The question addressed here is at which biaxial strain in the (10-10) plane the strain normal to the plane of MnGaRu2 (Heusler) comes to −0.894 %, allowing a deviation of 0.090 %. Calculations with HSE06, run in the unnamed code, are used to answer it. The settings available for runs are -1.5, -0.75, +0.75 and +1.5 %, and each run uses exactly one of them.

Starting at +0.75 %, the value obtained is −0.441 %. The value so far was too high, and since a crystal that is stretched in a plane usually gets thinner across it, the search moved to +1.5 %, which gave −0.869 %. That result lies close enough to the target of −0.894 %, and no further runs were needed.